The question was which of 11 crystals that contain silicon had a minimum direct gap of 0.918 eV, within 0.100 eV. The minimum direct gap was calculated for one candidate at a time with optB88-vdW in CP2K. The crystal structures had been relaxed with r2SCAN before these calculations.

Below, the already known mean atomic mass is listed for every candidate.

```
candidate           mean atomic mass (u)
Si7Ge3 (I-4m2)                     41.45
BaTiSi3O9 (P-6c2)                  29.53
TiSi4C5 (R3m)                      22.03
Si3Ge (P2_1/m)                     39.22
SiGe (zinc blende)                 50.36
Si15Ge (Amm2)                      30.87
TiSi3O8 (P3m1)                     21.68
SiGe (C2/m)                        50.36
Si3Ge4Sn (Pmm2)                    61.69
SiGeO4 (I4_1md)                    27.45
ZrSiC2 (P6_3mc)                    35.83
```

The choice of candidates followed earlier results for crystals that contain silicon, in which a higher mean atomic mass mostly came with a smaller minimum direct gap.

The first candidate was Si7Ge3, whose minimum direct gap came out as 0.619 eV. Since the value fell short of the target, the next candidate was Si3Ge, with a lower mean atomic mass of 39.22 u. Its result was 0.522 eV. The result for Si3Ge moved away from the target, against the rule of thumb, so the mean atomic mass was not all that counted. Since the value fell short of the target, the next candidate was ZrSiC2, with a lower mean atomic mass of 35.83 u. Its result was 0.920 eV. With this result the crystal sought was found, and no further candidates were calculated.